The question is at which share of In replaced by Al the mean nearest-neighbour distance of In2TeSe (single layer) reaches 2.537 Å, within 0.004 Å. It is answered by calculations with r2SCAN in VASP. At settings other than 0, 33.3, 66.7, 83.3 and 100 %, no runs could be done.

Starting at 100 %, one obtains 2.520 Å.
The first run was made at one end of the available range of settings, and its value was too low. Only settings on one side therefore remain, and the next run, at 83.3 %, gives 2.536 Å.
The deviation from the target is now within the tolerance, and the search is concluded.